# Which strain along [010] under uniaxial stress gives AlGa2InAs4 (Pm) the right minimum direct gap

We want to find the strain along [010] under uniaxial stress at which AlGa2InAs4 (Pm) has a minimum direct gap of 1.153 eV, give or take 0.007 eV. To get there, we run HSE06@PBE in GPAW 26.7.0. The atomic positions and cells were relaxed with PBEsol first. We can only run it at 0, +0.8, +1.6 and +2.4 %, so those are the settings to pick from.

First try: +0.8 %, which gives 1.256 eV. That's too high, and from one run we can't tell which way to go, so we try +2.4 %. It gives 1.149 eV. This is close enough to 1.153 eV, within the tolerance, so the search is done after two runs. For the record, interpolation between the runs puts exactly 1.153 eV at about +2.340 %.